**Tuning the mean nearest-neighbour distance of NiIrRu2 (P2/m) through the pressure**

The aim of this part of the work was to locate the pressure for which the mean nearest-neighbour distance of NiIrRu2 (P2/m) equals 2.60 Å within a tolerance of 0.01 Å. The calculations were carried out with PET-OMat-S in UPET 0.3.1. Since runs are possible only at 0, 5, 10 and 20 GPa, the answer is restricted to these values.

At 0 GPa, the initial run gives 2.65 Å. It is known that pressure usually brings the atoms closer together. As the current result was too high, this pointed to 10 GPa as the next setting, and the run there gave 2.62 Å. A straight line through the last two results reaches the target at about 16.7 GPa. The nearest available setting is 20 GPa, which gives 2.60 Å. This is close enough to the target of 2.60 Å to fall within the tolerance, which ended the search.